Tuning the mean nearest-neighbour distance of ZrHfS4 (single layer) by biaxial strain in its plane

The aim is to find the biaxial strain in its plane at which the mean nearest-neighbour distance of ZrHfS4 (single layer) reaches 2.5285 Å, within 0.0010 Å. Calculations with PBEsol in GPAW answer this. Calculations could be carried out at -1, 0, +1 and +2 % and at no other settings.

The starting point is 0 %. It gives 2.5359 Å. The value obtained so far is too high. Since stretching a crystal usually moves its atoms apart, the search moves to -1 %. This run gives 2.5288 Å. The tolerance is met, and the search stops after two runs.